At which share of S replaced by Se does the entropy at 298 K of Li2S (antifluorite) hit 24.8 J/(K·mol of atoms), within 0.3 J/(K·mol of atoms)? We find out by running PBEsol calculations in VASP. We can run the calculations at 0, 25, 50, 75 and 100 % and at no other settings.

First up is 75 %, giving 23.7 J/(K·mol of atoms).

This falls short of the target, but from one run the direction is unclear. A run at 25 % gives 21.0 J/(K·mol of atoms).

The straight line through the two most recent runs hits the target around 95 %. At 100 %, the nearest available setting, we get 25.0 J/(K·mol of atoms).

Good enough: it is inside the tolerance band around 24.8 J/(K·mol of atoms), so no further runs are needed.